For ZnCu2GeTe4 (I-42m), the volume per atom is to be brought to 27.324 Å³ within 0.040 Å³ by choosing the biaxial strain in the (100) plane. Runs use r2SCAN in GPAW. The available settings are -1, 0, +1 and +2 %, and no others.

The first run, at +2 %, gives 27.550 Å³.
The value so far is too high. Since stretching a crystal usually gives it more volume, the next setting is +1 %, on the side this points to. It gives 27.321 Å³.
That is within the tolerance, so the search ends here.
Between the runs, an interpolation puts exactly 27.324 Å³ at about +1.01 %.